We ask which of 14 crystals that contain nitrogen has a band gap of 2.113 eV, within 0.200 eV. We compute the band gap for one candidate at a time with PBE in ABINIT. Structural relaxation preceded these calculations and used PBEsol. The mean atomic mass is already known for every candidate, as listed below.

\begin{tabular}{lrr}
\hline
candidate & structure & mean atomic mass (u) \\
\hline
ZrN & NiAs type & 52.6 \\
VN & WC type & 32.5 \\
WN & WC type & 98.9 \\
CrMo2N3 & P-6m2 & 47.7 \\
Hf2Ti2CN & I-4m2 & 79.8 \\
Al4P3N & P-43m & 26.9 \\
Si3N4 & I-43d & 20.0 \\
YScN2 & P-3m1 & 40.5 \\
InNO3 & R3m & 35.4 \\
SiGeN2O & Cm & 28.9 \\
AlN & wurtzite & 20.5 \\
Sc3GaN4 & P-43m & 32.6 \\
Y2InN3 & P-3m1 & 55.8 \\
Sc3AlN4 & I4/mmm & 27.2 \\
\hline
\end{tabular}

Among crystals that contain nitrogen, those with a higher mean atomic mass mostly have a smaller band gap, according to earlier results. The search uses this trend. The first candidate is WN. Its band gap comes out as 0.000 eV. This falls short of the target. The next candidate has a lower mean atomic mass. We choose Hf2Ti2CN, with 79.8 u, which yields 0.000 eV. The result undershoots. A lower mean atomic mass should help, so we take ZrN (52.6 u). It returns 0.000 eV. Since the value is below the target, we try AlN, with a lower mean atomic mass of 20.5 u. This gives 4.195 eV. A linear estimate from the last two results suggests a mean atomic mass near 36.4 u. The closest remaining candidate is InNO3, with 35.4 u. Its result is 2.138 eV. With this result inside the tolerance, the search identifies this crystal and stops.